The task is to find the strain along [001] under uniaxial stress at which the mean nearest-neighbour distance of HfTi2MoC4 (P2/m) reaches 2.1992 Å, within 0.0009 Å. We answer it with PBE calculations in VASP. Calculations are available only at 0, +1.2, +2.4 and +3.6 %, so the answer has to be chosen from among these settings.

Starting at 0 %, the result is 2.1852 Å. The result up to now is too low. It is known that stretching a crystal usually moves its atoms apart, so the setting should be changed in that sense, and we therefore try +2.4 %, obtaining 2.1971 Å. The value moved the right way but not far enough. A run further on, at +3.6 %, gives 2.2015 Å. The search therefore stops without success. The results for +2.4 % and +3.6 %, two neighbouring settings, enclose 2.1992 Å, but neither is within the tolerance. We report +2.4 % as the closest, with 2.1971 Å, and note that a straight line between the two results reaches the target at about +3.0 %.